**Finding the strain along [001] under uniaxial stress that gives AlGa3O6 (Cm) the wanted uniaxial stress**

For AlGa3O6 (Cm), we search for the strain along [001] under uniaxial stress that gives a uniaxial stress of -1.501 GPa within 0.300 GPa, calculating each setting with SevenNet-0 in SevenNet. Keep in mind that calculations are available only at -1.5, -0.75, +0.75 and +1.5 %, so the answer has to be one of these settings.

At +0.75 %, the first calculation yields 1.541 GPa.

So far the result is too high. Recall that more stretching needs more tensile stress. Following that, we try -0.75 % next and obtain -1.561 GPa. The result lies within the tolerance, and we are done.